### Finding the biaxial strain in the (0001) plane at which Nb3CoS6 (P6_322) reaches a target mean nearest-neighbour distance

In this exercise, we look for the biaxial strain in the (0001) plane at which Nb3CoS6 (P6_322) has a mean nearest-neighbour distance of 2.373 Å, to within 0.003 Å. The calculations use SevenNet-0 in SevenNet. In this exercise, calculations are limited to -3, -1.5, 0 and +1.5 %.

Our first run is at 0 %. The result is 2.381 Å. We move to −1.5 %, since the value so far is too high and stretching a crystal usually moves its atoms apart. This run gives 2.368 Å. The search ends without a match. The target of 2.373 Å lies between the results for −1.5 % and 0 %, which are neighbours among the available settings, and both miss the tolerance. Of the two, −1.5 % comes closest with 2.368 Å. Drawing a straight line between them puts the target at about −0.9 %.